This problem asks for the pressure that brings the lattice parameter a of SrRuO3 (cubic perovskite) to 3.91 Å, within 0.01 Å. Each run is a PBE calculation in Quantum ESPRESSO 7.5. A run may be performed at each of the settings 0, 2.5, 5, 7.5 and 10 GPa, but at no other setting.

The first run, at 0 GPa, gives 3.97 Å. With the value too high, the choice of the next setting follows from physics: pressure usually shortens the lattice parameters. The run at 5 GPa gives 3.93 Å. Taking the last two runs and assuming a straight line, the target is expected near 7.5 GPa. The nearest possible setting is 7.5 GPa, and it gives 3.91 Å. This lies within the tolerance of the target value, and no further runs are needed.